Finding the right strain along [0001] under uniaxial stress for a chosen mean nearest-neighbour distance in Al2GaIn4P7 (R3m)

The question is simple: for which strain along [0001] under uniaxial stress does the mean nearest-neighbour distance of Al2GaIn4P7 (R3m) come to 2.4503 Å, within a margin of 0.0008 Å? Calculations with GFN1-xTB in tblite supply the answer. Only certain settings are open to the calculations here, namely -3, -2, -1 and 0 %.

A first calculation at 0 % comes out at 2.4607 Å. Because stretching a crystal usually moves its atoms apart, a value that is too high points towards -2 %. Running that setting yields 2.4503 Å. The result is within the tolerance, so the search finishes after two runs.